**Searching crystals of space group Imm2 for a chosen net spin moment per atom**

One by one, 11 crystals of space group Imm2 are calculated with r2SCAN in VASP 6.6.1, with the goal of finding a net spin moment per atom of 0.34 μB within 0.03 μB. Structural relaxation had been carried out beforehand with PBE, and these structures were used without change. The density of states near the Fermi level of every candidate is already known from earlier calculations and is collected below.

| candidate | DOS within 0.2 eV of the Fermi level (states/eV per atom) |
|---|---|
| HfVAsP | 0.33 |
| CoRhRu | 1.19 |
| MnCrTe2 | 0.52 |
| CoNiCu | 1.01 |
| TiWO4 | 0.18 |
| ZrTiCrN3 | 0.31 |
| BaSrRu2O6 | 0.27 |
| TaCrN2 | 0.34 |
| SrRu2PbO6 | 0.28 |
| BaRu2PbO6 | 0.28 |
| CoIrRu | 1.04 |

Earlier results for crystals of space group Imm2 show that those with a higher density of states near the Fermi level mostly have a larger net spin moment per atom. This trend guides the choice among the candidates.

A first calculation on MnCrTe2 yields 2.07 μB. Since the value is too high, we move to a crystal with a lower density of states near the Fermi level, namely TiWO4 at 0.18 states/eV per atom. Its result is 0.33 μB. This crystal is therefore the one being looked for, and the search stops.